Calculations with PBEsol in the unnamed plane-wave code are used to determine the share of Sn replaced by Ge at which the Debye temperature of Si3Sn (P3m1) comes to 478 K, within a tolerance of 6 K. The settings available for the runs are limited to 0, 33.3, 66.7 and 100 %.

The first run, at 100 %, gives 518 K. An extreme setting was used for the first run, and the value it produced is too high. This leaves settings on one side only, and the natural next step is 33.3 %. That run gives 430 K. If the last two results are joined by a straight line, the target falls at about 70 %. The closest setting on offer is 66.7 %, which gives 480 K. The result is close enough to the target value of 478 K to fall within the tolerance, and the search is complete after three runs.